**Searching crystals of space group Pm for a given bulk modulus**

Which of these 8 crystals of space group Pm reaches a bulk modulus of 51 GPa, within 1 GPa? Candidates are calculated singly with rev-vdW-DF2 in CP2K 2026.2. Below, mean nearest-neighbour distance for each candidate, taken from earlier calculations.

```
candidate    mean nearest-neighbour distance (Å)
Ge4TeSe2S                                 2.5764
Si3Sn4C                                   2.3230
HfSnSe2S2                                 2.5983
Ge4Se3S                                   2.5637
Ge2SeS                                    2.5808
Ge2Sn2TeSe3                               2.7321
CsSrBr2Cl                                 3.1026
TaSnSe2S2                                 2.5366
```

Use the trend found earlier for crystals of space group Pm: a larger mean nearest-neighbour distance mostly means a lower bulk modulus.

The first candidate is TaSnSe2S2, with a bulk modulus of 31 GPa. This is too low, so a crystal with a smaller mean nearest-neighbour distance comes next: Si3Sn4C, with a mean nearest-neighbour distance of 2.3230 Å. It gives 51 GPa. This crystal meets the tolerance and ends the search.